On the dependence of the density of W3Mo5N8 (P-6m2) on pressure

For W3Mo5N8 (P-6m2), we seek the pressure that brings the density to 12.217 g/cm³, allowing a deviation of 0.010 g/cm³. The values come from VASP calculations with PBEsol. Calculations are available at 0, 2, 4 and 8 GPa and at no other settings.

The search opens with a run at 4 GPa, which gives 12.107 g/cm³.

So far the result is too low. It is known that pressure raises the density, and this points the search toward 8 GPa. The value there is 12.223 g/cm³. This meets the target: at 8 GPa, the value is 12.223 g/cm³, after two runs in total.